We ask at which strain along [110] under uniaxial stress the uniaxial stress of TiN (rock salt) reaches -2.4 GPa, within 0.5 GPa, and answer this with PBEsol calculations in VASP 6.6.1. Runs are available at -1, -0.5, +0.5 and +1 % and at no other settings.

At +1 %, the starting point, the result is 4.5 GPa.

The value so far is too high. Since more stretching needs more tensile stress, the next run moved to -0.5 %, which gave -2.3 GPa.

This is close enough to -2.4 GPa to satisfy the tolerance, and the search stops at this point.